Control of volume per atom in Zn3Cd2Te2S3 (R3m) by biaxial strain in the (11-20) plane

We determine the biaxial strain in the (11-20) plane at which the volume per atom of Zn3Cd2Te2S3 (R3m) reaches 24.933 Å³ to within 0.030 Å³, using PBEsol calculations in VASP. No settings other than -1, -0.5, 0, +0.5 and +1 % were included in the calculations.

Starting at 0 %, we obtain 24.764 Å³. The present value is too low. Because stretching a crystal usually gives it more volume, the appropriate next setting is +0.5 %, and this yields 24.877 Å³. The last step went the right way but stopped short of the target, so +1 % is tried next, returning 25.013 Å³. The search terminates without success. The settings +0.5 % and +1 %, which are neighbours in the available range, bracket 24.933 Å³ without either meeting the tolerance. Of these, +0.5 % comes closest, with 24.877 Å³, and linear interpolation suggests approximately +0.71 %.